Which pressure brings the lattice parameter a of Ga6InAs7 (R3m) to 3.989 Å within 0.007 Å? Runs with PBEsol in VASP answer this. The available settings are 0, 2, 4, 6 and 8 GPa. No other settings can be run.

At 0 GPa, the first run gives 4.046 Å.

Because pressure usually shortens the lattice parameters, a result that is too high calls for a move toward 2 GPa. That run gives 4.008 Å.

Still short of the target. We go on to 4 GPa, which gives 3.974 Å.

Between 2 GPa and 4 GPa there is no further setting to try. Their results enclose the target of 3.989 Å, yet neither meets the tolerance. The best is 4 GPa, at 3.974 Å. A linear estimate puts the target at about 3.1 GPa.